Which biaxial strain in the (111) plane gives Ge (diamond) a mean nearest-neighbour distance of 2.436 Å, to within 0.001 Å? Tersoff runs in LAMMPS settle this. The accessible settings are limited to -1.6, -0.8, 0, +0.8 and +1.6 %.

The first run, at −1.6 %, gives 2.423 Å.

So far the value is too low, and stretching a crystal usually moves its atoms apart. Hence the next run uses 0 %. Result: 2.449 Å.

The last two runs give a linear estimate of about −0.80 %. At −0.8 %, the nearest available setting, the result is 2.436 Å.

This matches the target of 2.436 Å within the tolerance, so the search ends after three runs.